A lattice parameter b of 13.506 Å, within 0.080 Å, is the target. The 9 candidates are crystals of space group Imm2, and each is calculated individually with SCAN+rVV10 in VASP.

The table below gives the known mean atomic mass for every candidate.

| candidate | mean atomic mass (u) |
|---|---|
| Al2GaN3 | 27.6 |
| Cd2HgTe3 | 134.7 |
| Al2GaP3 | 36.1 |
| Al2GaAs3 | 58.1 |
| MgCd2SeS2 | 65.4 |
| Al2GaSb3 | 81.5 |
| Cd2HgSeS2 | 94.8 |
| ZnCd2SeS2 | 72.2 |
| ZnCd2Te3 | 112.2 |

Earlier results for crystals of space group Imm2 show that those with a higher mean atomic mass mostly have a larger lattice parameter b. This guides the choice of candidates.

The first candidate is Al2GaN3. Its lattice parameter b comes out as 9.339 Å. A result that is too low calls for a higher mean atomic mass. The candidate Cd2HgTe3 has 134.7 u. It yields 13.780 Å. Since the result is too high, ZnCd2Te3 is chosen next for its lower mean atomic mass of 112.2 u. It yields 13.479 Å. With 13.479 Å, ZnCd2Te3 lies within the tolerance. This took three runs.